Which share of Cl replaced by Br brings AgCl (rock salt) to the desired refractive index

Using PBE in VASP 6.6.1, I searched for the share of Cl replaced by Br at which the refractive index of AgCl (rock salt) equals 2.27, within a tolerance of 0.01. Please keep in mind that the runs are restricted to 0, 25, 50, 75 and 100 %.

At 50 %, the first calculation gave 2.32. Since the value was too high and the direction was not yet known, I made a second run at 0 %, obtaining 2.22. A linear estimate from the last two runs places the target at about 25 %. I ran the nearest available setting, 25 %, and obtained 2.27. With this result the target is met within the tolerance, after three runs.